## Choosing the biaxial strain in the (0001) plane for a target volume per atom in ZnO (wurtzite)

For ZnO (wurtzite), we search for the biaxial strain in the (0001) plane that gives a volume per atom of 12.371 Å³, with a tolerance of 0.020 Å³. The calculations use PBE in SIESTA 5.4.2. Runs can only be done at the following settings: 0, +1.2, +2.4 and +3.6 %.

At 0 %, our first calculation gives 12.203 Å³.

The result so far is too low. Since stretching a crystal usually gives it more volume, the next run uses +1.2 %, which gives 12.373 Å³. This value is close enough to the target, and we stop after two runs.